The electron affinity of 12 films that contain caesium is calculated one candidate after another with r2SCAN in VASP, until one is within 0.10 eV of 4.79 eV.

The table below lists the band gap of each candidate, taken from earlier calculations.

<table>
<tr><th>candidate</th><th>crystal structure</th><th>film</th><th>band gap (eV)</th></tr>
<tr><td>CsTlICl(110)</td><td>P4mm</td><td>3.4 Å</td><td>3.28</td></tr>
<tr><td>CsCl(110)</td><td>CsCl type</td><td>14.1 Å</td><td>5.16</td></tr>
<tr><td>Cs2YAgF6(110)</td><td>Fm-3m</td><td>10.0 Å</td><td>3.00</td></tr>
<tr><td>Cs2PtI6(111)</td><td>Fm-3m</td><td>19.5 Å</td><td>0.89</td></tr>
<tr><td>CsClO3(11-20)</td><td>R3m</td><td>6.3 Å</td><td>6.03</td></tr>
<tr><td>CsI3(001)</td><td>Pnma</td><td>15.1 Å</td><td>2.17</td></tr>
<tr><td>Cs2SeBr6(111)</td><td>Fm-3m</td><td>12.3 Å</td><td>2.28</td></tr>
<tr><td>CsAuO(100)</td><td>Cmcm</td><td>8.7 Å</td><td>1.43</td></tr>
<tr><td>Cs2TlMoF6(110)</td><td>Fm-3m</td><td>10.1 Å</td><td>1.34</td></tr>
<tr><td>Cs2O(11-20)</td><td>R-3m</td><td>14.4 Å</td><td>1.11</td></tr>
<tr><td>CsI(001)</td><td>–</td><td>12 Å, Cs at the surface</td><td>4.53</td></tr>
<tr><td>Cs2IBr(110)</td><td>P4/mmm</td><td>6.2 Å</td><td>4.41</td></tr>
</table>

Among films that contain caesium, a larger band gap has mostly gone together with a smaller electron affinity in earlier results, and the choice was made accordingly.

1. For the first candidate, CsI3(001), the result is 4.04 eV.
2. Too low a value calls for a smaller band gap. The next candidate, Cs2TlMoF6(110) with 1.34 eV, gives 2.20 eV.
3. This result for Cs2TlMoF6(110) does not follow the rule of thumb, as it is further from the target. Other factors besides band gap must matter. Because the result is too low, Cs2PtI6(111) is calculated next, as its band gap of 0.89 eV is smaller. It gives 4.75 eV.

Since the result agrees with 4.79 eV, this crystal is the one that was looked for.